**Pressure needed for a chosen density in Cs2TiCu2Se4 (P4_2/mcm)**

The density of Cs2TiCu2Se4 (P4_2/mcm) should come to 5.540 g/cm³, give or take 0.010 g/cm³. We vary the pressure and compute the density with PBEsol in SIESTA 5.4.2. The available settings are 0, 0.5, 1, 1.5 and 2 GPa. No other settings can be run.

First run: 1 GPa, giving 5.404 g/cm³. The value so far is too low. Since pressure raises the density, the next setting is 1.5 GPa. It gives 5.474 g/cm³. The linear estimate is about 1.97 GPa. We use 2 GPa, the nearest setting, and obtain 5.541 g/cm³. The result meets the tolerance. We stop here.

Here are all the runs, in the order they were carried out.

```
pressure (GPa)  density (g/cm³)
1                         5.404
1.5                       5.474
2                         5.541
```